Which of these 9 single layers that contain sulfur has an electron affinity of 4.38 eV, within 0.07 eV? We calculate the electron affinity with SCAN in GPAW, one candidate at a time. Before these calculations, the structures had been relaxed with PBEsol, which is not the method used for the values here.

For each candidate, the band gap is known from previous calculations. We list these values first.

```
candidate    band gap (eV)
ZrHfS4                1.42
Sb2As2Te3S3           0.34
TiSn2S6               0.89
GaIn2S3               2.55
ZrSnS4                0.60
SnSO4                 4.77
HfTiSe2S2             0.91
Sc2Sb2Te3S3           1.03
InS                   2.29
```

Among single layers that contain sulfur, a larger band gap has mostly gone with a smaller electron affinity in earlier results. This tells us where to look first.

The search starts at TiSn2S6, and the electron affinity we obtain is 5.82 eV. That is too high, so we turn to a crystal with a larger band gap: GaIn2S3, with 2.55 eV. It gives 4.08 eV. Drawing a straight line through the two latest results, we expect the target at a band gap of about 2.26 eV. We take InS, at 2.29 eV, and obtain 4.40 eV. That is within the tolerance, so this crystal is the one we wanted.